**Screening crystals of space group P3m1 that contain sulfur for a target density**

Of 16 crystals of space group P3m1 that contain sulfur, the aim was to identify one with a density of 6.839 g/cm³, to within 0.200 g/cm³. The density was obtained with MACE-MPA-0+D3(BJ) in MACE, candidate by candidate.

Each candidate's mean atomic mass was available in advance and is shown in the table below.

| candidate | mean atomic mass (u) |
|---|---|
| Hf2TiSe3S3 | 81.99 |
| TiSn3Se5S3 | 74.59 |
| ZnHg2SeS2 | 101.61 |
| ZnCdSeS | 72.21 |
| CdHg2S3 | 101.63 |
| HfSnSe2S2 | 86.54 |
| Al4Se3S | 47.11 |
| MgZnCd2S4 | 55.34 |
| Sn2SeS3 | 68.76 |
| W2Mo2Se5S3 | 87.55 |
| Zr2SeS3 | 59.60 |
| ZrHfSO | 79.44 |
| ZnHg2Te2S | 125.64 |
| In8Se5S3 | 88.10 |
| Zn5CdS6 | 52.64 |
| Mg2TeS | 52.07 |

In selecting candidates, I relied on the trend found earlier for crystals of space group P3m1 that contain sulfur: those with a higher mean atomic mass mostly showed a higher density. First, TiSn3Se5S3 was calculated, with a result of 5.286 g/cm³. The value fell short of the target, and CdHg2S3, whose mean atomic mass of 101.63 u was higher, was calculated next. It gave 6.531 g/cm³. The result was too low. A candidate with a higher mean atomic mass was therefore chosen, ZnHg2Te2S at 125.64 u, and it gave 6.966 g/cm³. The search therefore ended with this crystal, which came within the tolerance of the target.